Calculations with PET-OMat-S, performed in UPET 0.3.1, are used to determine the biaxial strain in the (110) plane at which NbAs (I4_1md) attains a density of 7.690 g/cm³, within 0.020 g/cm³. Results may be obtained at -2, -1, 0, +1 and +2 %, but not at intermediate or other settings.

Starting at +2 %, the calculation gives 7.563 g/cm³. At this stage the result was too low. It is known that stretching a crystal usually lowers its density. Accordingly, the search moved to 0 %, where the calculated value was 7.797 g/cm³. Drawing a straight line through the two latest results gives about +0.9 % for the target. The run is made at +1 %, the nearest available setting, and yields 7.680 g/cm³. This satisfies the tolerance. In total the search comprised three runs.

In order of execution, the runs were as follows.

| strain (%) | density (g/cm³) |
|---|---|
| 2 | 7.563 |
| 0 | 7.797 |
| 1 | 7.680 |